Aim: find which of 16 crystals that contain silicon has a Young's modulus of 313.4 GPa, within 10.0 GPa. The Young's modulus is calculated with PET-OMat-S in UPET, one candidate at a time.

Known values of volume per atom from earlier calculations are given in the table for each candidate.

| candidate | volume per atom (Å³) |
|---|---|
| GdNiSi (P4/nmm) | 18.09 |
| Si8GeSnC10 (C222) | 11.15 |
| Hf2TiNiSi8 (Pm) | 15.34 |
| W3Si5Ge (Fmm2) | 13.95 |
| HfNiSi (half-Heusler) | 16.00 |
| Ac3Si (P6_3/mmc) | 34.25 |
| CoPt3Si4 (Cmc2_1) | 14.44 |
| Pt3IrSi4 (Cm) | 15.06 |
| Pd7IrSi6Ge2 (Pm) | 15.38 |
| TaWSiC (Pmm2) | 13.76 |
| Si3GeSn2N8 (Pm) | 12.81 |
| NbNiSi (half-Heusler) | 15.22 |
| In2CdSiAs4 (I-42m) | 27.21 |
| NiPd3PtSi5 (P4mm) | 13.77 |
| LaPt2Si (R-3m) | 20.56 |
| Si3GeSnC (P1) | 19.09 |

The choice uses a trend seen before in crystals that contain silicon. Crystals of this kind with a larger volume per atom mostly have a lower Young's modulus.

Run 1 is for Pd7IrSi6Ge2. It gives 145.9 GPa. This is too low. The next choice is Si8GeSnC10, whose volume per atom is smaller, at 11.15 Å³. It gives 381.8 GPa. A straight line through the last two results puts the target at a volume per atom of about 12.38 Å³. Of the candidates left, Si3GeSn2N8 comes nearest with 12.81 Å³, and it gives 160.4 GPa. Status after three runs: no crystal found. The wanted volume per atom lies between 11.15 Å³ and 12.81 Å³, according to the data and the search rule. No candidate left to try has a volume per atom in this window. The closest result came from Si8GeSnC10 (381.8 GPa).